## Finding a crystal with a given density among crystals of four elements

The goal is a density of 6.042 g/cm³, within 0.200 g/cm³. The candidates are 14 crystals of four elements. We compute them one by one using PBEsol in VASP.

Each candidate comes with a known mean atomic mass. The table shows these values.

| candidate | mean atomic mass (u) |
|---|---|
| Ni3Pt3Si5Ge (Pm) | 81.20 |
| Zr2TiNbO8 (I-4) | 37.60 |
| ScInB2N4 (P3m1) | 29.68 |
| MnFe9PdPt (Pm) | 71.59 |
| ScAlBi2O6 (C2/m) | 58.59 |
| Al4InSb4N (R3m) | 72.38 |
| ZrHfPb2O6 (Pmm2) | 78.01 |
| WSi2GeO8 (P3m1) | 36.72 |
| GaInSbP (Pmc2_1) | 84.32 |
| TaNb3V2C3 (Cm) | 66.40 |
| TiZn2SiO6 (R3) | 30.27 |
| Ti2TaCoSi4 (Pmmm) | 55.99 |
| KYSn2O6 (I-42m) | 46.14 |
| NbPdW2Si5 (Cm) | 78.60 |

For crystals of four elements, a higher mean atomic mass mostly goes with a higher density. That is what earlier results show. So it guides which candidate we pick. The search begins with Zr2TiNbO8. Its density is 5.786 g/cm³. That is too low. So we want a crystal whose mean atomic mass is higher. We take Ti2TaCoSi4, with a mean atomic mass of 55.99 u. It gives 6.830 g/cm³. Fit a line through the two latest results. It suggests a mean atomic mass of roughly 42.11 u. Among the rest, KYSn2O6 is closest with 46.14 u. That gives 5.992 g/cm³. This is close enough to 6.042 g/cm³. So this crystal is the one we wanted.